### Search over share of Te replaced by Se for a target lattice parameter a of Te (P3_221)

The aim is to find the share of Te replaced by Se at which Te (P3_221) has a lattice parameter a of 6.94 Å, within 0.02 Å. Each run is a PBEsol calculation in GPAW. Calculations are limited to 0, 16.7, 66.7, 83.3 and 100 %.

Starting at 83.3 % gives 7.02 Å. This is above the target. One run does not show which way to go, so a second run is made at 66.7 %. It gives 7.03 Å. The result moved further from the target, so the setting is changed the other way, to 100 %. It gives 6.95 Å. This is within the tolerance, and the search ends after three runs.